The target is a mean nearest-neighbour distance of 2.541 Å for HfTi3Si2Ge2 (Pm), with a tolerance of 0.001 Å. The strain along [100] under uniaxial stress is varied between runs, each calculated with PET-OMAD-S in UPET. At settings other than -2, -1, 0, +1 and +2 %, no runs could be done.

Starting at 0 %, one obtains 2.532 Å.

The current result is too low, and stretching a crystal usually moves its atoms apart. This fixes the side on which the next setting is chosen. At +2 % the calculation gives 2.541 Å.

Since this value satisfies the tolerance, the search terminates after two runs.